NbWMo2 (Pm): finding the biaxial strain in the (001) plane that gives a chosen in-plane stress

Which biaxial strain in the (001) plane brings the in-plane stress of NbWMo2 (Pm) to −7.17 GPa, within 0.70 GPa? Calculations with PET-OMAD-S, carried out in UPET 0.3.1, settle this. The available runs are limited to -2, -1, +1 and +2 %.

We begin at −1 %. The result is −3.31 GPa. At this stage the value is too high. Because more stretching needs more tensile stress, the search moves to −2 %. The result is −6.75 GPa. The tolerance is satisfied. The search therefore ends.